We seek the pressure at which Si3C (P-4m2) has a volume per atom of 13.8 Å³ (tolerance 0.1 Å³). The volume per atom is calculated with Tersoff, using LAMMPS. Restrict the search to 0, 3, 6 and 9 GPa, since these are the only settings at which runs can be carried out.

At 3 GPa the result is 14.1 Å³.

The current result is too high. Given that pressure lowers the volume per atom, 6 GPa is the sensible next choice, and it yields 13.8 Å³. This falls within the tolerance, which ends the search.